## Crystals that contain fluorine: selection by band gap

The task is to find which of 11 crystals that contain fluorine has a band gap of 6.583 eV, within 0.300 eV. Single-candidate runs with HSE03 in VASP are used. The crystal structures were relaxed beforehand with PBE. The following table gives the mean atomic mass, known beforehand, for every candidate.

| candidate | mean atomic mass (u) |
|---|---|
| BaCeO2F2 (R3m) | 57.9 |
| Rb2ZrF6 (P-3m1) | 41.8 |
| VF2 (rutile) | 29.6 |
| KAlF4 (I-4m2) | 23.7 |
| Rb2TiF6 (P-3m1) | 37.0 |
| Na2ScTe2F (Cmmm) | 60.9 |
| CsRbClF (P4mm) | 68.2 |
| BaZnBiF (P4/nmm) | 107.7 |
| CoF2 (P4_2/mnm) | 32.3 |
| BaZnAsF (P4/nmm) | 74.2 |
| Rb2HfF6 (P-3m1) | 51.5 |

Trend for crystals that contain fluorine from earlier results: higher mean atomic mass, mostly smaller band gap. The search follows this trend.

The search begins with KAlF4, for which the calculated band gap is 8.307 eV. Above target, so the next choice is Rb2TiF6, with a higher mean atomic mass of 37.0 u. It yields 6.641 eV. This meets the target within the tolerance, and the search among the crystals ends here.